This search goes through 8 crystals of space group Pmn2_1 to find one with a volume per atom of 18.25 Å³ within 0.30 Å³. Candidates are calculated one by one using PET-OMat-S in UPET.

The table below lists the mean atomic mass of each candidate, which is already known.

```
candidate  mean atomic mass (u)
In2TeS                       97
ZrTiGe2                      71
IrSbS                       115
Ga2AsN                       57
HfGeO4                       53
CuAg2Sb                     100
VNiSiGe                      53
FeSnAs                       83
```

For crystals of space group Pmn2_1, earlier results suggest that the mean atomic mass and the volume per atom rise together: a higher mean atomic mass mostly means a larger volume per atom. The choice of candidate follows this rule.

For In2TeS, the first crystal we try, the result is 31.14 Å³. The value is above the target, so we go to a lower mean atomic mass. HfGeO4, with 53 u, gives 11.22 Å³. A linear estimate from the last two results points to a mean atomic mass of roughly 69 u. The closest candidate left is ZrTiGe2, at 71 u, which gives 17.67 Å³. Since the result is too low, the next candidate should have a higher mean atomic mass. We take FeSnAs (83 u) and get 18.35 Å³. This is the crystal we were looking for, so the search stops here.